## Search of films that contain scandium by ionisation energy

Task: among 10 films that contain scandium, find one with an ionisation energy of 3.68 eV, within 0.10 eV. Each candidate is calculated in turn with PBE in VASP. The table below gives the band gap for each candidate. The values come from earlier calculations.

<table>
<tr><th>candidate</th><th>crystal structure</th><th>film</th><th>band gap (eV)</th></tr>
<tr><td>YSc4N5(001)</td><td>I4/m</td><td>4.6 Å</td><td>0.6</td></tr>
<tr><td>Sc2InN3(10-10)</td><td>P-3m1</td><td>8.4 Å</td><td>0.2</td></tr>
<tr><td>ScAlO3(001)</td><td>C2/m</td><td>6.4 Å</td><td>3.9</td></tr>
<tr><td>Lu2Sc3N5(010)</td><td>Immm</td><td>9.2 Å</td><td>0.1</td></tr>
<tr><td>LaYSc2In2N6(110)</td><td>–</td><td>10 Å, La at the surface</td><td>0.5</td></tr>
<tr><td>ScGaO3(100)</td><td>Pnma</td><td>8.1 Å</td><td>2.4</td></tr>
<tr><td>ScAlInN3(11-20)</td><td>P3m1</td><td>9.4 Å</td><td>0.4</td></tr>
<tr><td>ScAl2GaN4(110)</td><td>P4mm</td><td>4.3 Å</td><td>1.0</td></tr>
<tr><td>ScAl2GaO6(0001)</td><td>–</td><td>9 Å, Sc at the surface</td><td>2.4</td></tr>
<tr><td>La2ScAlO6(11-20)</td><td>R-3</td><td>11.2 Å</td><td>3.8</td></tr>
</table>

For films that contain scandium, those with a larger band gap mostly have a higher ionisation energy. This guides the choice. Start with La2ScAlO6(11-20). The result is 5.87 eV. Above the target. The next candidate, ScAl2GaN4(110), has a smaller band gap of 1.0 eV. It gives 4.16 eV. The last two results give a straight line. The target lies at a band gap of about 0.2 eV. Of the candidates left, Sc2InN3(10-10) is closest (0.2 eV). It gives 3.73 eV. This crystal matches the target. The search ends.